This search aimed to find the strain along [010] under uniaxial stress that brings the transverse strain of Cd2AsPTe6 (Cm) to 0.39 %, within 0.04 %. All runs used PBE+D3(BJ) in Quantum ESPRESSO. Calculations could be set up at -1.5, -0.75, +0.75 and +1.5 % and at no other settings.

We started at -0.75 %, which gave 0.17 %. Because a crystal that is stretched in one direction usually shrinks across it and the last result was too low, the next setting followed directly: -1.5 %. Its run gave 0.36 %. That result met the target of 0.39 %, and no further runs were made.